Which of these 8 crystals of two elements reaches a mean nearest-neighbour distance of 2.55 Å? A miss of up to 0.02 Å is allowed. We compute the mean nearest-neighbour distance of one candidate after another, using r2SCAN+D3(BJ) in VASP 6.6.1.

The table below gives the known mean atomic mass of each candidate.

```
candidate  structure  mean atomic mass (u)
Ga2S3           R-3m                 47.13
SnTe2           R-3m                124.64
InAs        wurtzite                 94.87
TiCl4           P2/c                 37.93
RbI        CsCl type                106.18
PbS2          P6_3mc                 90.44
Na2S          rutile                 26.01
BiS            P-3m1                120.52
```

In crystals of two elements, mean atomic mass and mean nearest-neighbour distance mostly move together. Those with a higher mean atomic mass tend to have a larger mean nearest-neighbour distance. We choose with this in mind. First up is TiCl4, with a result of 2.25 Å. Too low. The next candidate should have a higher mean atomic mass. We take Ga2S3 (47.13 u), which gives 2.39 Å. The result is below the target. We move to PbS2, with a higher mean atomic mass of 90.44 u. Its result is 2.68 Å. After three runs, the search stops without finding the crystal. The results and the guiding rule point to a mean atomic mass between 47.13 u and 90.44 u. No candidate left untried lies in that interval. The nearest was PbS2, with 2.68 Å.